# A target electron affinity among films with (11-20) faces that contain nitrogen

One candidate at a time, LDA calculations in GPAW give the electron affinity of 9 films with (11-20) faces that contain nitrogen, until one reaches 3.978 eV within 0.050 eV. The crystal structures were relaxed beforehand with a different method, PBE. The table below collects the band gap of all candidates, as obtained in earlier calculations.

| candidate | crystal structure | film | band gap (eV) |
|---|---|---|---|
| TiHgN2(11-20) | P3m1 | 5.1 Å | 1.3 |
| Ga2PN(11-20) | P3m1 | 7.1 Å | 1.0 |
| Ga2In2AsPN2(11-20) | – | 7 Å, P at the surface | 0.2 |
| Ga2In2SbAsN2(11-20) | – | 7 Å, Sb at the surface | 0.2 |
| AlGaAsN(11-20) | P3m1 | 3.6 Å | 2.1 |
| CaCN2(11-20) | R-3m | 9.3 Å | 2.7 |
| GaInAsN(11-20) | P3m1 | 3.8 Å | 1.6 |
| ScAlN2(11-20) | R-3m | 9.2 Å | 0.9 |
| BN(11-20) | wurtzite | 8.9 Å | 3.7 |

In films with (11-20) faces that contain nitrogen, the electron affinity is mostly smaller when the band gap is larger, as earlier results show. The search uses this trend to pick candidates.

The first candidate is Ga2PN(11-20), with an electron affinity of 4.554 eV.

The result lies above the target. Next is GaInAsN(11-20), whose band gap of 1.6 eV is larger, and the calculation gives 3.967 eV.

With this value inside the tolerance, the crystal is the one sought, and the workflow finishes after two runs.